Which of 10 crystals that contain lithium has an entropy at 298 K of 15 J/(K·mol of atoms), within 1 J/(K·mol of atoms)? Each candidate is calculated in turn. The calculations use PBEsol in VASP. The mean nearest-neighbour distance of every candidate is known from earlier calculations. It is listed below.

| candidate | mean nearest-neighbour distance (Å) |
|---|---|
| BaSrLi2P2 (Imm2) | 2.763 |
| Na2LiCo3O6 (C2/m) | 1.992 |
| LiPt3 (Cu3Au type) | 2.706 |
| Li3P (P6_3/mmc) | 2.458 |
| LiIn2Ir (Heusler) | 2.791 |
| Na5Li3Te4 (P-43m) | 3.005 |
| Na2LiY3S6 (C2/m) | 2.736 |
| LiMgP (half-Heusler) | 2.584 |
| Li2AlAg (F-43m) | 2.696 |
| Li3Sb (Fm-3m) | 2.811 |

Earlier results for crystals that contain lithium show a trend. Those with a larger mean nearest-neighbour distance mostly have a higher entropy at 298 K. This guides the choice. The rule applies only to crystals that contain lithium.

The first candidate is Na5Li3Te4. Its entropy at 298 K comes out at 38 J/(K·mol of atoms).

The result is above the target. So a crystal with a smaller mean nearest-neighbour distance comes next: Na2LiCo3O6, at 1.992 Å. It yields 15 J/(K·mol of atoms).

The match is found. The search ends here, after two runs.